Using PBE+D3(BJ) in VASP 6.6.1, I look for the pressure at which Al2SeS (P-6m2) reaches a band gap of 0.94 eV, within 0.02 eV. Runs are available at 0, 1, 2 and 4 GPa and at no other settings.

I start at 1 GPa and obtain 1.16 eV. That is too high, and one run does not show which way to go, so I try 0 GPa. It gives 1.28 eV. A linear estimate from the two latest runs gives about 2.8 GPa. The closest setting I can use is 2 GPa. It gives 1.07 eV. Fitting a straight line to the last two runs, I expect the target near 3.2 GPa. The run at 4 GPa, the nearest option, gives 0.93 eV. This meets the target within the tolerance, which ends the search after four runs.